Target: a Fermi velocity of 8.924 ×10⁵ m/s (tolerance 0.004 ×10⁵ m/s) for LiMg2Sn (Cm), adjusted through the shear strain between [100] and [010]. Method: LDA, GPAW. Calculations are available only at 0, +1.5, +3 and +4.5 %.

Starting at 0 %, the calculation gives 8.968 ×10⁵ m/s. A value that is too high at the very end of the range leaves only the settings on one side to be tried, and the search accordingly moved to +1.5 %, where the result was 8.954 ×10⁵ m/s. A linear estimate based on the last two runs gives about +4.7 %. Of the available settings, +4.5 % is closest. It yields 8.882 ×10⁵ m/s. Drawing a straight line through the last two points places the target at about +2.8 %. The run at +3 %, the nearest available setting, gives 8.922 ×10⁵ m/s. This is within the tolerance, and the search ends after four runs.